## Screening crystals that contain iodine for a given mean nearest-neighbour distance

Among 16 crystals that contain iodine, which one has a mean nearest-neighbour distance of 1.911 Å, within 0.060 Å? PBE calculations in VASP 6.6.1 are run for one candidate at a time.

The table lists the mean atomic mass of all candidates, known beforehand.

| candidate | mean atomic mass (u) |
|---|---|
| InTlGeI3Cl3 (R3m) | 97.65 |
| K2CuBiI6 (Fm-3m) | 111.21 |
| Cu3I2Br (Imm2) | 87.39 |
| CsGeI2Br (Fmmm) | 107.85 |
| Rb2SnPbI6 (P4/mmm) | 125.82 |
| BaSr3I4O2 (Cm) | 93.98 |
| TlPbI3 (Cmcm) | 158.46 |
| LiAgI2O6 (P3) | 46.46 |
| CsPbIF2 (Pmmm) | 101.00 |
| NaLiI6O16 (P-4) | 43.64 |
| TlCdI3 (Cmcm) | 139.50 |
| Nb3As3IBr2 (Cm) | 87.80 |
| RbIO4 (F-43m) | 46.06 |
| TlPbI3 (cubic perovskite) | 158.46 |
| Cs2AgSbI6 (P4/mmm) | 125.69 |
| Rb2SrSnIBr5 (Pmmm) | 90.37 |

In earlier data on crystals that contain iodine, candidates whose mean atomic mass is higher mostly also have a mean nearest-neighbour distance that is larger. The next pick relies on this.

1. BaSr3I4O2 is calculated first. It gives 2.818 Å.
2. This is too high. The next candidate is RbIO4, whose mean atomic mass is lower, at 46.06 u. It gives 2.089 Å.
3. Too high, so the search moves to a lower mean atomic mass. NaLiI6O16 has 43.64 u and gives 1.892 Å.

This is the one that was looked for, with the target of 1.911 Å met.